**Finding a crystal with a chosen shear modulus among crystals that contain zirconium**

The target is a shear modulus of 89.5 GPa, within 4.0 GPa, among 9 crystals that contain zirconium. Calculations with PET-OMat-S in UPET 0.3.1 were done for one candidate at a time. The table below lists the formation energy of each candidate, taken from earlier calculations.

| candidate | structure | formation energy (eV/atom) |
|---|---|---|
| ZrHfTi2N4 | P4/mmm | -1.754 |
| Zr2Ni4PdIrSi8 | Pm | -0.498 |
| ZrBe12 | I4/mmm | -0.186 |
| BaZrGa6 | P4/mmm | -0.253 |
| CaZrCo4Si4 | C2/m | -0.695 |
| Zr2NbC | P6_3/mmc | -0.351 |
| Zr2MoN3 | P-3m1 | -1.273 |
| ZrHf3N4 | I4/mmm | -1.810 |
| ZrSn3S8 | R-3m | -0.626 |

Earlier results for crystals that contain zirconium show that those with a higher formation energy mostly have a lower shear modulus, and this was used to guide the choice of candidates.

The calculation for ZrSn3S8, the first candidate, gives 22.9 GPa.

Since the result is too low, I moved to Zr2MoN3, whose formation energy is lower at -1.273 eV/atom, and this gives 87.3 GPa.

As this falls within the tolerance, this crystal is the one sought, and no further crystals were examined.